The aim is to find, among 11 crystals of space group I-42d, a crystal with a band gap of 3.60 eV, allowing 0.10 eV. Calculations with HSE06@PBE in GPAW are done for one candidate after another. Before these calculations, the crystal structures had been relaxed with PBE.

Each candidate's mean atomic mass, known beforehand, appears in the table below.

| candidate | mean atomic mass (u) |
|---|---|
| MgSnAs2 | 73.21 |
| AuBS2 | 67.97 |
| MgSiP2 | 28.58 |
| MgSiAs2 | 50.56 |
| GaInN2 | 53.14 |
| MgSiSb2 | 73.98 |
| MgZnO2 | 30.42 |
| NaS2 | 29.04 |
| MgSiN2 | 20.10 |
| RbPH2O4 | 22.81 |
| MgCdTe2 | 97.98 |

Earlier results for crystals of space group I-42d show that those with a higher mean atomic mass mostly have a smaller band gap. This trend guides the choice among the candidates.

The search starts with MgSiN2, whose band gap is found to be 4.76 eV.

Being above the target, this result leads us to MgZnO2, which has a higher mean atomic mass of 30.42 u. The calculation returns 3.66 eV.

The search thus ends with this crystal, which matches the target of 3.60 eV within the tolerance. In total it took two runs.